### Tuning the band gap of Li2PdH4 (I4/mmm) by biaxial strain in the (001) plane

For Li2PdH4 (I4/mmm), we want the biaxial strain in the (001) plane at which its band gap equals 1.370 eV within 0.003 eV. Runs with PBE in VASP settle this. The settings available for the runs were -3, -1.5, 0, +1.5 and +3 %, and no others.

The search begins at −1.5 %, with a result of 1.337 eV.

Since the value is too low and one run leaves the direction open, we add a run at −3 %, giving 1.257 eV.

The step went in the wrong direction. We turn around and run at 0 %, which gives 1.347 eV.

The last step went the right way but not far enough, so we go further, to +1.5 %. It gives 1.359 eV.

A straight line through the last two runs reaches the target at about +2.9 %. The nearest available setting is +3 %, which gives 1.376 eV.

Neither +1.5 % nor +3 % brings the result within the tolerance, although the target of 1.370 eV lies between the two, and no setting sits between them. The best we can do is +3 %, which gives 1.376 eV. Drawing a straight line between the two results, the target would be reached at about +2.5 %.